Sought: the strain along [001] under uniaxial stress at which the minimum direct gap of Sc2O3 (C2/m) reaches 3.735 eV, within 0.005 eV. This is answered by calculations with PBE in Quantum ESPRESSO. The geometries used here come from an earlier relaxation with PBEsol. The available settings are limited to 0, +1.5, +3 and +4.5 %.

The search begins at 0 %, which gives 3.840 eV. The result from the first run, made at one end of the settings, is too high. The search is thus confined to one side, and +1.5 % follows. The value obtained is 3.802 eV.

A straight line through the last two runs reaches the target at about +4.1 %. The nearest available setting, +4.5 %, gives 3.736 eV. With this, the target of 3.735 eV is matched within the tolerance. The search ends here.

The runs are collected in the following table, in the order in which they were carried out.

```
strain (%)  minimum direct gap (eV)
0                             3.840
1.5                           3.802
4.5                           3.736
```